## A computational search of films with (10-10) faces for a specified electron affinity

This search targets an electron affinity of 2.1 eV, within 0.1 eV, among 10 films with (10-10) faces. Each candidate is calculated separately with LDA in SIESTA. Prior relaxation of the structures used PBEsol. The table lists the band gap for every candidate, taken from previous calculations.

| candidate | crystal structure | film | band gap (eV) |
|---|---|---|---|
| Li2ZrF6(10-10) | P-31m | 4.3 Å | 6.7 |
| CdPb2SeS2(10-10) | P-3m1 | 10.7 Å | 0.6 |
| Al5GaN6(10-10) | P31m | 9.4 Å | 2.9 |
| NaLi2H3(10-10) | P-3m1 | 5.3 Å | 2.5 |
| ScInN2(10-10) | R-3m | 3.8 Å | 0.5 |
| AlN(10-10) | wurtzite | 13.5 Å | 2.8 |
| MgSe(10-10) | wurtzite | 3.7 Å | 3.2 |
| ZnTe(10-10) | P6_3mc | 7.4 Å | 1.5 |
| SiC(10-10) | P6_3mc | 8.0 Å, H-capped | 2.7 |
| Mg2Zn3CdO6(10-10) | P31m | 9.9 Å | 1.7 |

Prior data on films with (10-10) faces link a larger band gap with a smaller electron affinity in most cases. This relation directs the search. The first candidate is Mg2Zn3CdO6(10-10), with an electron affinity of 4.2 eV. The value is too high. Next comes Li2ZrF6(10-10), with a larger band gap of 6.7 eV, giving 2.1 eV. The search concludes with this crystal, which matches the target.